## Finding the pressure that gives Fe3CoNi2 (Pmmm) a chosen mean nearest-neighbour distance

For Fe3CoNi2 (Pmmm), the task is to find the pressure at which the mean nearest-neighbour distance equals 2.451 Å to within 0.007 Å. The runs below are CHGNet 0.3.0 calculations done in the chgnet package. Keep in mind that the settings are fixed in advance. Only 0, 2.5, 5 and 7.5 GPa can be used.

As a starting point, we take 0 GPa. The result is 2.498 Å. We know that pressure usually brings the atoms closer together. With the current value too high, this points to 5 GPa as the next setting, which gives 2.433 Å. From the last two runs, a linear estimate gives about 3.6 GPa. The run at 2.5 GPa, the nearest setting available, yields 2.467 Å. No available setting meets the tolerance. The neighbouring settings 2.5 GPa and 5 GPa give results on either side of 2.451 Å, and of these 2.5 GPa comes closest with 2.467 Å. Interpolating linearly between them, the target would be reached at about 3.7 GPa.